# Pressure required for a target volume per atom in Si3Ge3Sn2 (P3m1)

This search looks for the pressure that gives Si3Ge3Sn2 (P3m1) a volume per atom of 24.398 Å³, with a tolerance of 0.100 Å³. All runs use GFN1-xTB in tblite. The available settings are limited to 0, 2, 4 and 8 GPa.

The first run, at 0 GPa, gives 25.113 Å³. So far the value was too high. The next setting, 4 GPa, lies on the side indicated by the fact that pressure lowers the volume per atom. Its result was 23.838 Å³. A linear estimate from the last two results puts the target near 2.2 GPa. The closest setting is 2 GPa, which gives 24.416 Å³. This meets the target of 24.398 Å³ within the tolerance, and the search stops after three runs.